We now use SevenNet 0.13.0 and SevenNet-0 to find out at what share of Ge replaced by Sn the formation energy of SiGe3O8 (C2) comes to -1.77 eV/atom, allowing a tolerance of 0.02 eV/atom. You cannot pick any setting you like, though. A run can be carried out at 0, 33.3, 66.7 and 100 % only.

Our first calculation is at 66.7 %. The result is -1.81 eV/atom.

Since the result is too low and one point tells us nothing about the direction, we add a run at 33.3 %. This gives -1.88 eV/atom.

Using a linear estimate based on the last two runs, the target should lie at about 86 %. We try 100 %, the nearest available setting, which gives -1.72 eV/atom.

Neither 66.7 % nor 100 % gives a result within the tolerance, even though the target of -1.77 eV/atom lies between them and they are adjacent settings. The closest result is -1.81 eV/atom, from 66.7 %. If we join the two results with a straight line, the target is reached at about 82 %.